The biaxial strain in the (001) plane at which RbKAu2 (Heusler) reaches the wanted mean nearest-neighbour distance

The question was at which biaxial strain in the (001) plane the mean nearest-neighbour distance of RbKAu2 (Heusler) reaches 3.539 Å, to within 0.002 Å. I've tried to answer it with PBE calculations in GPAW. Bear in mind that the only settings available for runs are -2.4, -1.6, -0.8 and 0 %.

The first run, at 0 %, gave 3.562 Å.
Because stretching a crystal usually moves its atoms apart, a value that is too high tells you which side of the range to search. I therefore went to -1.6 % and got 3.538 Å.
That falls within the tolerance, so no further runs were needed.
Exactly 3.539 Å would, by interpolation between the runs, correspond to about -1.533 %.